For Sc2AlInO6 (R3), the pressure is to be found at which the mean nearest-neighbour distance comes to 1.9718 Å ± 0.0010 Å. Each setting is calculated with PBEsol in Quantum ESPRESSO. Within this protocol, a run can be made at each of 0, 2, 4 and 6 GPa, and at no setting outside this list.

Run 1 is made at 0 GPa. It gives 1.9785 Å. The value so far is too high. Since pressure usually brings the atoms closer together, the next run moves to 4 GPa, which gives 1.9645 Å. A linear estimate from the last two points puts the target near 1.9 GPa, so the run is made at 2 GPa, the closest setting available, and gives 1.9713 Å. The deviation from the target is now within the tolerance. The search therefore ends after three runs.

For reference, every run from the steps above is collected here in the order it was made.

```
pressure (GPa),mean nearest-neighbour distance (Å)
0,1.9785
4,1.9645
2,1.9713
```